We determine the biaxial strain in its plane for which the band gap of Ga3Se2S (single layer) comes to 3.46 eV, within 0.09 eV, by a sequence of calculations with GLLB-SC in GPAW. The crystal structures had previously been relaxed with PBE. At settings other than -1.5, 0, +1.5 and +3 %, no runs could be done.

The first run, at 0 %, gives 3.20 eV. Being too low, the result calls for a change of setting whose direction is not yet known. The run at +1.5 % gives 2.76 eV.

A linear estimate from the last two results places the target near −0.9 %. The run is made at −1.5 %, the closest available setting, and yields 3.65 eV. Of the two neighbouring settings −1.5 % and 0 %, whose results bracket the target of 3.46 eV, neither lies within the tolerance. The best available value is 3.65 eV, obtained at −1.5 %. A linear interpolation places the target at about −0.9 %.